The question is at what strain along [11-20] under uniaxial stress the density of states near the Fermi level of FeBr2 (CdI2 type) equals 1.05 states/eV per atom, give or take 0.01 states/eV per atom. Each run is an LDA calculation in FLEUR. The structures come from an earlier relaxation with rev-vdW-DF2. Keep in mind that runs are restricted to -2, -1, 0, +1 and +2 %.

Run one is at 0 % and yields 1.02 states/eV per atom.

That falls short of the target. A second run at -1 % should show the direction, and it gives 1.00 states/eV per atom.

That step went the wrong way, so the next run is on the other side, at +1 %. It gives 1.05 states/eV per atom.

This meets the target, and we stop.